At which share of Zn replaced by Cd does the density of MgZn3O4 (Amm2) come to 5.1 g/cm³, within 0.1 g/cm³? PBEsol calculations in VASP were used to find out. Runs were possible only at 0, 33.3, 66.7 and 100 %.

The starting point was 66.7 %. The result was 5.4 g/cm³.
The first value was above the target. A probe at 33.3 % was made next and yielded 5.1 g/cm³.
The result met the target of 5.1 g/cm³ within the tolerance, so no further runs were made.